**Determination of the pressure at which Ag2SnPbO4 (P-6m2) attains a specified density**

Which pressure gives Ag2SnPbO4 (P-6m2) a density of 8.31 g/cm³, to a tolerance of 0.04 g/cm³? Runs with r2SCAN in GPAW settle the question. Calculations are available at the following settings only: 0, 3, 6, 9 and 12 GPa.

The initial run is made at 0 GPa and gives 7.53 g/cm³. The last value was too low, and pressure raises the density. Accordingly, 6 GPa is tried next and yields 7.96 g/cm³. Drawing a straight line through the two latest results gives roughly 10.9 GPa. The run is made at 12 GPa, the nearest available, and returns 8.32 g/cm³. This falls within the tolerance of the target, so the search ends.

The complete sequence of runs is tabulated below.

| pressure (GPa) | density (g/cm³) |
|---|---|
| 0 | 7.53 |
| 6 | 7.96 |
| 12 | 8.32 |